# Exercise: searching molybdenum vacancies for a wanted defect formation energy

The task is to find, among 9 molybdenum vacancies, a crystal whose defect formation energy is 6.65 eV. A deviation of 0.06 eV is allowed. The calculations use PBE+D3(BJ) in VASP, one crystal after another.

We already know the outward shift of the neighbours of every candidate from earlier calculations. The values are as follows.

```
candidate   crystal structure                                                                   defect  mean outward shift of neighbours (Å)
TaMo3Se2S6               P3m1                               Mo vacancy (site 3 of 3), cell of 35 atoms                                  0.11
WMo3S8                  P-6m2                               Mo vacancy (site 1 of 2), cell of 47 atoms                                 -0.02
NbMoSe4                 P-6m2                                             Mo vacancy, cell of 23 atoms                                 -0.07
WMoTeS3                  P3m1                                             Mo vacancy, cell of 23 atoms                                  0.03
TiMoSe2S2                P3m1                                             Mo vacancy, cell of 23 atoms                                  0.03
MoSe2                P6_3/mmc                                             Mo vacancy, cell of 23 atoms                                 -0.07
TaMoSe4                 P-6m2  Mo vacancy, −0.75% biaxial strain in the (0001) plane, cell of 23 atoms                                 -0.03
VWMo2Se8                P-6m2                                             Mo vacancy, cell of 35 atoms                                 -0.03
Mo2Se3S                  P3m1                      Mo vacancy (next to 3 S and 3 Se), cell of 23 atoms                                 -0.03
```

Among molybdenum vacancies, a larger outward shift of the neighbours mostly goes with a higher defect formation energy. This is known from earlier results, and it guides our choice.

For the Mo vacancy in Mo2Se3S, the first candidate, we get 5.82 eV. The result lies below the target. So we turn to the Mo vacancy in WMoTeS3, which has a larger outward shift of the neighbours of 0.03 Å. Its value is 6.68 eV. This crystal is the one we were looking for.